At which biaxial strain in its plane does the minimum direct gap of W3TeS5 (single layer) come to 1.940 eV, within 0.020 eV? This is determined here by calculations with PBEsol, carried out in VASP 6.6.1. Runs can be performed at -0.75, 0, +0.75 and +1.5 %, and at no settings in between.

The search begins at 0 %, with a result of 1.831 eV. To learn which way the value moves, a second run is made at +1.5 %, since the result so far is too low. This run gives 1.625 eV. A linear estimate from the last two results places the target near -0.79 %, so the next run is at -0.75 %, the closest available setting. It yields 1.933 eV. The result lies within the tolerance, and the search is complete after three runs.

For reference, the runs described so far are listed below in the order of calculation.

| strain (%) | minimum direct gap (eV) |
|---|---|
| 0 | 1.831 |
| 1.5 | 1.625 |
| -0.75 | 1.933 |